**Finding a crystal with a chosen Young's modulus among crystals that contain lead**

Among 12 crystals that contain lead, we search for one with a Young's modulus of 36.4 GPa within 3.0 GPa, calculating each candidate separately with PET-OMat-S in UPET 0.3.1. Values of formation energy from earlier calculations are collected for all candidates in the following table.

```
candidate      structure  formation energy (eV/atom)
MnFePb4Te2Se4       P3m1                     -0.3157
PbSe           rock salt                     -0.5674
Ge3Pb              P-4m2                      0.1758
Ba2PbP2           Cmc2_1                     -0.7649
Cs2SnPbI3Cl3        Pmmm                     -1.3512
CdPb4Te4Se           R3m                     -0.4076
Li2La2Si2Pb       Cmc2_1                     -0.5042
LaRu3Pb2          P6/mmm                      0.2227
Pb8TeSe3S4            Pm                     -0.5297
Pb6TeSe5           P-6m2                     -0.4575
Si8PbC               R3m                      0.3610
GePb5C4             Imm2                      1.2568
```

The next candidate was chosen using a trend from earlier results for crystals that contain lead: a higher formation energy mostly goes with a higher Young's modulus.

PbSe is calculated first, with a result of 57.3 GPa. Too high, so a crystal with a lower formation energy is tried: Ba2PbP2, at -0.7649 eV/atom, which gives 36.3 GPa. This is within the tolerance, and the search ended after two runs with this crystal.